At which biaxial strain in the (001) plane does the mean nearest-neighbour distance of NiPt3Si4 (Pm) reach 2.384 Å, within 0.001 Å? Calculations with PBE in VASP answer this. Runs could be performed at -2.4, -1.2, 0, +1.2 and +2.4 % and at no other settings.

Starting at 0 %, the value obtained is 2.390 Å.

The value so far was too high. Since stretching a crystal usually moves its atoms apart, the next run moved to -2.4 %, which gave 2.385 Å.

The result falls within the tolerance, which concluded the search.